Which of 8 crystals that contain beryllium has a heat capacity at 300 K of 16.9 J/(K·mol of atoms), within 0.2 J/(K·mol of atoms)? We calculated the heat capacity at 300 K with LDA in VASP 6.6.1, one candidate at a time. For each candidate, the table gives the known mean atomic mass.

```
candidate	structure	mean atomic mass (u)
ZnBeSe2	P-4m2	58.08
ZnBe3Se4	P-43m	51.04
Zn3BeSe4	P-43m	65.13
Be5Pt	F-43m	40.02
BePd	CsCl type	57.72
BeSe	zinc blende	43.99
Be5Co	F-43m	17.33
Be5Pd	F-43m	25.25
```

For crystals that contain beryllium, earlier results show that the heat capacity at 300 K is mostly higher where the mean atomic mass is higher. The search made use of this.

The first calculation, for Zn3BeSe4, gives 22.8 J/(K·mol of atoms). The result exceeds the target. Be5Pd, with its lower mean atomic mass of 25.25 u, gives 17.3 J/(K·mol of atoms). A straight line through the last two results puts the target at a mean atomic mass of about 22.35 u. Of the remaining candidates, Be5Co comes nearest (17.33 u). It gives 17.0 J/(K·mol of atoms). It is therefore the crystal we were looking for. The search took three runs.